### Which of the crystals that contain selenium reaches the wanted Young's modulus

This workflow searches 8 crystals that contain selenium for one whose Young's modulus equals 62 GPa to within 1 GPa, calculating candidates one after another with PET-OMat-S+D3(BJ) in UPET.

Earlier calculations already provide the formation energy for every candidate, and these values are collected in the following table.

| candidate | formation energy (eV/atom) |
|---|---|
| Ga3Te2Se (Cm) | -0.38 |
| Mg3Zn3TeSe5 (P31m) | -0.88 |
| Zn4TeSe2S (Pm) | -0.62 |
| Bi6Te3SeS5 (Cm) | -0.33 |
| Zn4BeCdHg2Te4Se4 (Fmm2) | -0.38 |
| LaYSe3 (Pnma) | -1.99 |
| GaTlSeS (P-6m2) | -0.35 |
| Zn4TeSe3 (P-43m) | -0.57 |

Among crystals that contain selenium, earlier results show that those with a higher formation energy mostly have a lower Young's modulus. This guides the choice of the next candidate.

1. For Ga3Te2Se, the first crystal calculated, the Young's modulus is 35 GPa.
2. The result falls short of the target, so the search moves to LaYSe3, whose formation energy of -1.99 eV/atom is lower. It gives 62 GPa.

The result matches the target of 62 GPa within the tolerance, so the search stops with this crystal.